A target Debye temperature among crystals of space group C2/m

We searched 15 crystals of space group C2/m for a Debye temperature of 500.1 K (tolerance 20.0 K), calculating one candidate after another with MACE-MPA-0 in MACE 0.3.16. The mean nearest-neighbour distance of each candidate is already known from earlier calculations:

<table>
<tr><th>candidate</th><th>mean nearest-neighbour distance (Å)</th></tr>
<tr><td>Bi4TeSeO4</td><td>2.5358</td></tr>
<tr><td>Ta5WN6</td><td>2.2063</td></tr>
<tr><td>VMnSi4</td><td>2.4894</td></tr>
<tr><td>Lu2ScAlO6</td><td>1.9895</td></tr>
<tr><td>HfTi3Se8</td><td>2.5425</td></tr>
<tr><td>Al4CuRh</td><td>2.6273</td></tr>
<tr><td>CuAu3Sn4</td><td>2.7600</td></tr>
<tr><td>Ta2NbAlCo8</td><td>2.4803</td></tr>
<tr><td>Ba2SrCa15</td><td>3.9521</td></tr>
<tr><td>KTl2Bi3S6</td><td>2.9559</td></tr>
<tr><td>Sc2Si2O7</td><td>1.7235</td></tr>
<tr><td>Co2NiPtSi8</td><td>2.3298</td></tr>
<tr><td>ScGa4In3O12</td><td>2.0086</td></tr>
<tr><td>TiTaAl2</td><td>2.7952</td></tr>
<tr><td>Ni3Pd2</td><td>2.5484</td></tr>
</table>

For crystals of space group C2/m, earlier results show that a larger mean nearest-neighbour distance mostly goes with a lower Debye temperature. The choice of candidate follows this.

1. First up is Bi4TeSeO4: its Debye temperature comes out at 210.2 K.
2. Below the target, hence a smaller mean nearest-neighbour distance: Sc2Si2O7, with 1.7235 Å, gives 680.4 K.
3. From the last two runs, a linear estimate points to a mean nearest-neighbour distance of about 2.0350 Å. ScGa4In3O12, with 2.0086 Å, is closest among the rest and yields 500.1 K.

This meets the target of 500.1 K, so it is the crystal in question.